We sought the thickness of a film with (111) faces at which the net spin moment per atom of Fe (bcc) reaches 2.52 μB, within 0.01 μB, using AM05 calculations in SIESTA. Structural relaxation had been carried out beforehand with PBEsol. Within this study, runs can be made at 4, 5.6, 7.2 and 8.9 Å and at no other setting.

We started at 4 Å, which gives 2.63 μB. 5.6 Å was tried next, because the first run, made at the end of the range of settings, gave a value that was too high and left candidates on one side only. It gave 2.52 μB. The result agrees with the target of 2.52 μB within the tolerance, so the search stopped here.